Target: a mean nearest-neighbour distance of 2.3340 Å ± 0.0200 Å for WO3 (ReO3 type). Runs with PET-MAD-S 1.6 in UPET vary the share of O replaced by S until the target is met. Runs are possible only at 0, 33.3, 50, 83.3 and 100 %.

The first run, at 0 %, gives 1.8977 Å. The first run uses the setting at one end of the range and gives a value that is too low. Only settings on one side remain, so 33.3 % comes next. It gives 2.0088 Å.

The step moves toward the target but stops short, so we go further, to 83.3 %, and obtain 2.1747 Å. The result moves closer but still misses the target. A run further on, at 100 %, gives 2.3310 Å. This lies within the tolerance, so the search ends after four runs.

All runs described above appear here in the order of their execution.

| share replaced (%) | mean nearest-neighbour distance (Å) |
|---|---|
| 0 | 1.8977 |
| 33.3 | 2.0088 |
| 83.3 | 2.1747 |
| 100 | 2.3310 |